Calculations with rigid-ion Morse, carried out in LAMMPS, were used to determine the biaxial strain in the (0001) plane at which the volume per atom of Mg4Zn3O7 (R-3m) equals 9.180 Å³ within 0.020 Å³. Calculations are available only at the following settings: -1.2, 0, +1.2 and +2.4 %.

A first calculation at +1.2 % gives 9.475 Å³. As stretching a crystal usually gives it more volume, and the value obtained so far was too high, the search continued with 0 %. The result was 9.321 Å³. From the last two points, a linear estimate puts the target at roughly -1.1 %. The nearest setting is -1.2 %, where the result is 9.167 Å³. As the result falls within the tolerance, the search is complete.